Screening crystals of two elements for a target maximum zone-centre phonon frequency without LO shift

Problem: which of 8 crystals of two elements has a maximum zone-centre phonon frequency without LO shift of 103 cm⁻¹, to within 20 cm⁻¹? We calculate the maximum zone-centre phonon frequency without LO shift with LAK in VASP 6.6.1, one candidate at a time. The mean nearest-neighbour distance of every candidate is already known from previous calculations. The values are collected here:

| candidate | structure | mean nearest-neighbour distance (Å) |
|---|---|---|
| CaS | rock salt | 2.8668 |
| HfO2 | P4_2/nmc | 2.0511 |
| BaS | rock salt | 3.2374 |
| SnC | zinc blende | 2.2084 |
| ScN | rock salt | 2.2651 |
| BiTe | rock salt | 3.3145 |
| SiGe | R-3m | 2.4175 |
| GaAs | wurtzite | 2.4943 |

For crystals of two elements, earlier results suggest a simple rule: a larger mean nearest-neighbour distance usually means a lower maximum zone-centre phonon frequency without LO shift. We let this rule steer the search.

Our first candidate, GaAs, gives 282 cm⁻¹. The value exceeds the target. Next is BaS, with a larger mean nearest-neighbour distance, namely 3.2374 Å. The calculation gives 146 cm⁻¹. The linear estimate through the last two points is a mean nearest-neighbour distance of about 3.4724 Å. We calculate BiTe, whose mean nearest-neighbour distance of 3.3145 Å is closest, and get 76 cm⁻¹. At this point the search has to stop. We were aiming for 103 cm⁻¹, and the rule we followed, together with what the calculations gave, narrows the mean nearest-neighbour distance to between 3.2374 Å and 3.3145 Å. No untried candidate sits in that interval. Of all three runs, the one for BiTe came nearest, at 76 cm⁻¹.